We asked at which biaxial strain in the (001) plane the minimum direct gap of TiO2 (C2/m) reaches 3.09 eV, to within 0.01 eV, and answered this with PBE calculations in CP2K. The geometries entering these calculations come from a prior relaxation with PBEsol. Runs could be performed only at -3, -2, -1 and 0 %.

The search begins at -1 %, with a result of 3.01 eV. The value is below the target. Since one run alone cannot tell us which way to go, we tried -3 % next and obtained 3.18 eV.

Fitting a straight line to the last two points gives an estimate of about -1.9 %. The next run is at the nearest available setting, -2 %, and gives 3.09 eV. This value is close enough to the target of 3.09 eV, and no further runs are needed.